**Progress report: share of Sn replaced by Ge and the lattice parameter a of Si5Sn3 (Pm)**

I am looking for the share of Sn replaced by Ge at which the lattice parameter a of Si5Sn3 (Pm) comes to 5.635 Å (within 0.020 Å), using r2SCAN in VASP. My runs are restricted to 0, 33.3, 66.7 and 100 %.

At 100 % I get 5.515 Å. First run: extreme setting, value too low. Remaining settings lie on one side. Run at 33.3 % gives 5.772 Å. From a straight line through the two most recent points, the target should be near 69 %. Running at 66.7 %, the closest available setting, gives 5.634 Å. With that, the target of 5.635 Å is met within the tolerance, after three runs in total.